I wanted one of 12 crystals that contain zirconium with a band gap of 1.37 eV, within 0.06 eV. The candidates were calculated one by one with GFN1-xTB in tblite. The mean atomic mass is already known for every candidate:

| candidate | mean atomic mass (u) |
|---|---|
| Zr3HfS8 (P-4m2) | 59 |
| ZrSi4GeN8 (R3m) | 28 |
| ZrSi3C4 (Amm2) | 28 |
| ZrSi8SnC10 (R3m) | 28 |
| ZrSe2 (fluorite) | 83 |
| ZrS2 (fluorite) | 52 |
| ZrSi5C6 (R3) | 25 |
| Zr3HfSe4S4 (C2) | 75 |
| ZrHfSi4N8 (Pm) | 35 |
| Zr3HfSe8 (P-43m) | 90 |
| ZrSi5C6 (P31m) | 25 |
| Zr2HfTiS8 (C222) | 55 |

Among crystals that contain zirconium, the earlier data show mean atomic mass and band gap mostly moving in opposite directions: a higher mean atomic mass usually means a smaller band gap. The choice of candidates follows that. I started with ZrSe2, which gives 0.00 eV. Too low means going to a lower mean atomic mass. For ZrSi5C6 (R3) (mean atomic mass 25 u) the result is 1.35 eV. This crystal fits 1.37 eV, which means the search is over after two runs.